At what strain along [001] under uniaxial stress does the uniaxial stress of Na2Se (antifluorite) come to 0.41 GPa, within 0.08 GPa? Calculations with PBE in Quantum ESPRESSO 7.5 answer this. The available settings are limited to -2, -1, +1 and +2 %.

Starting at +2 %, the result is 0.76 GPa.

Our current value is too high, and more stretching needs more tensile stress. The search therefore moves to −1 %, which gives −0.37 GPa.

The last two runs, joined by a straight line, put the target at roughly +1.1 %. At +1 %, the closest setting to that, the result is 0.38 GPa.

That does it: +1 % gives 0.38 GPa, close enough to the target of 0.41 GPa. In all, we made three runs.